**Which of the crystals of four elements reaches a target maximum zone-centre phonon frequency without LO shift**

We search 13 crystals of four elements for one with a maximum zone-centre phonon frequency without LO shift of 653.55 cm⁻¹ within 30.00 cm⁻¹, calculating the maximum zone-centre phonon frequency without LO shift with PET-OMAD-S in UPET for one candidate at a time.

For every candidate, the mean atomic mass is already known and appears in the following table.

\begin{tabular}{lrr}
\hline
candidate & structure & mean atomic mass (u) \\
\hline
Au4BN2Cl & P4/mmm & 108 \\
Zr3HfWC5 & R3m & 70 \\
VWSi2C4 & P3m1 & 42 \\
Al2In2SbAs3 & R3m & 79 \\
ZnCu2GeSe4 & I-42m & 73 \\
SrCaSn2O6 & P4/mmm & 46 \\
Cd3Si3B2C2 & P-6m2 & 47 \\
HgPbTeSe & R3m & 154 \\
CsCdIBr2 & P4/mmm & 106 \\
Si2Ge2PbC & P3m1 & 70 \\
NaV2BiO7 & C2 & 41 \\
Zr2HfC2N & P3m1 & 66 \\
Sc2Nb2CuAu & Cm & 89 \\
\hline
\end{tabular}

In earlier results for crystals of four elements, the maximum zone-centre phonon frequency without LO shift is mostly lower where the mean atomic mass is higher. This guides which candidate we examine next.

Starting with Sc2Nb2CuAu, we find a maximum zone-centre phonon frequency without LO shift of 254.03 cm⁻¹.

Since the result is too low, the next candidate has a lower mean atomic mass. For Cd3Si3B2C2 (47 u), we obtain 733.25 cm⁻¹.

Since the result is too high, the next candidate has a higher mean atomic mass. For Zr2HfC2N (66 u), we obtain 643.21 cm⁻¹.

The result identifies this crystal as the one sought.